The question is at which thickness of a film with (110) faces the mean nearest-neighbour distance of FeN (zinc blende) reaches 1.7907 Å, within 0.0010 Å. I answer it with PBE calculations in VASP 6.6.1. The available runs cover 6, 7.5, 9 and 10.5 Å, with nothing in between.

I start at 10.5 Å and get 1.7991 Å. The first run was made at an extreme of the available settings, and the value obtained was too high. Only the settings on one side therefore remain, and 7.5 Å is taken next. It gives 1.7908 Å. This lies within the tolerance, so I stop the search.